## Finding the right biaxial strain in the (010) plane for a chosen mean nearest-neighbour distance in Si9Ge7 (Pm)

The goal is a mean nearest-neighbour distance of 2.4225 Å for Si9Ge7 (Pm), give or take 0.0030 Å. The question is what biaxial strain in the (010) plane gets there. We use PET-OMat-S calculations in UPET 0.3.1 to find out. Runs were possible at a fixed set of settings only. These were -2.4, -1.2, 0, +1.2 and +2.4 %.

At +1.2 %, the calculation gives 2.4100 Å. The current value is too low. Here the physics helps, since stretching a crystal usually moves its atoms apart. The next setting is therefore +2.4 %. It gives 2.4234 Å. Done. At +2.4 %, we get 2.4234 Å. In total, the search needed two runs.